At which biaxial strain in the (0001) plane does GaInSbAs (P3m1) have a mean nearest-neighbour distance of 2.6233 Å, within 0.0020 Å? To find out, we run PBE calculations in GPAW at several settings. Here the available settings are -3.6, -2.4, -1.2 and 0 %, and results exist for no others.

At 0 %, the first run gives a value of 2.6524 Å.

As the value we have is too high, we use the fact that stretching a crystal usually moves its atoms apart to decide where to go next. This points to −2.4 %, for which the calculation gives 2.6241 Å.

That is close enough to the target, and the search is complete after two runs.